Search among crystals that contain nitrogen for a crystal with a prescribed refractive index

The aim was to identify, among 12 crystals that contain nitrogen, a crystal whose refractive index is 2.32 to within 0.04, with each candidate calculated in turn by PBE in VASP. Prior to these calculations, all structures were relaxed with PBEsol.

The minimum direct gap of each candidate is known from earlier calculations and is listed in the following table.

```
candidate         minimum direct gap (eV)
GaN (wurtzite)                       1.94
AlBN2 (C2)                           2.65
ScAl2InN4 (P3m1)                     1.60
Sc2InN3 (P-3m1)                      2.11
AlBN2 (P3m1)                         5.02
Hf3Si3N8 (P-6)                       2.35
MgSiN2 (I-42d)                       3.70
Sc2GaN3 (P-3m1)                      2.00
MgGeN2 (R-3m)                        2.91
BN (wurtzite)                        8.30
SrZnNF (P4/nmm)                      1.43
MgSiN2 (Pna2_1)                      4.55
```

Since earlier results for crystals that contain nitrogen show that a larger minimum direct gap mostly goes with a lower refractive index, the candidates are chosen with this in mind.

For the first candidate, Sc2InN3, the calculation gives 3.07.

As the result is too high, AlBN2 (P3m1) was taken next because of its larger minimum direct gap, 5.02 eV, and it gives 2.21.

On a linear estimate from the two most recent results, the target corresponds to a minimum direct gap near 4.65 eV. The closest remaining candidate is MgSiN2 (Pna2_1), at 4.55 eV. Its result is 2.08.

Contrary to the rule of thumb, the result for MgSiN2 (Pna2_1) moved away from the target, which shows that the minimum direct gap alone does not determine the outcome. With the result below the target, we turned to AlBN2 (C2), whose minimum direct gap of 2.65 eV is smaller, and found 2.22.

Since the result falls short of the target, we moved to a smaller minimum direct gap and calculated Hf3Si3N8 (2.35 eV), obtaining 2.34.

This matches the target of 2.32 within the tolerance, so this crystal is the one in question.